**Finding the pressure that gives ScAl3N4 (Pm-3m) a chosen minimum optical phonon frequency**

The aim here is to find the pressure at which the minimum optical phonon frequency of ScAl3N4 (Pm-3m) comes to 258 cm⁻¹, within 1 cm⁻¹. Each step is a PW91 calculation run in VASP. Calculations are available only at 0, 4, 8 and 12 GPa, so the answer has to be one of these settings.

We begin at 0 GPa and obtain 249 cm⁻¹.

The first run used a setting at the end of the available range, and its result was too low. Only settings on one side therefore remain, and the next to try is 8 GPa, which gives 258 cm⁻¹.

Since this is within the tolerance of the target value, the search is complete after two runs.